Biaxial strain in the (0001) plane required for a target mean nearest-neighbour distance in NaRhO2 (R-3m)

NaRhO2 (R-3m): the biaxial strain in the (0001) plane is sought at which the mean nearest-neighbour distance equals 2.184 Å within 0.001 Å. Runs use PBE in VASP 6.6.1. Runs are available only at 0, +1, +2 and +3 %.

The first run, at 0 %, gives 2.167 Å.
The value is too low. Since stretching a crystal usually moves its atoms apart, the next setting is +1 %, which gives 2.175 Å.
A straight line through the last two runs reaches the target at about +2.1 %. The nearest available setting, +2 %, gives 2.184 Å.
This meets the target of 2.184 Å within tolerance, so no further runs are needed.

The following table lists each of the runs above in the order in which they were carried out.

```
strain (%)  mean nearest-neighbour distance (Å)
0                                         2.167
1                                         2.175
2                                         2.184
```